Which of 11 crystals that contain gallium has a band gap of 5.2 eV, within 0.1 eV? We calculate the band gap for one candidate at a time with r2SCAN+rVV10 in VASP 6.6.1. We used crystal structures relaxed earlier with LDA.

Each candidate's mean atomic mass is known in advance, as the following table shows.

```
candidate	mean atomic mass (u)
GaAlSb2 (Cm)	85.1
GaGeSbSe4 (I-4m2)	82.9
AlGa2InSb4 (Ima2)	96.0
Sc2AlGa3N6 (C2/m)	34.2
La2GaAg4Pb (R-3m)	123.3
AlGa3P4 (Cm)	45.0
Al3GaAsP3 (R3m)	39.8
AlGaO3 (R-3)	28.9
La2GaCdAg4 (R-3m)	111.4
GaSi (zinc blende)	48.9
AlGa5AsP5 (Cm)	50.4
```

Earlier results for crystals that contain gallium show that those with a higher mean atomic mass mostly have a smaller band gap, which helps guide the choice here.

First up is AlGa2InSb4, which gives 0.5 eV. With the result below the target, we try AlGaO3, whose mean atomic mass of 28.9 u is lower. Its result is 5.1 eV. This crystal fits the target of 5.2 eV, which ends the search.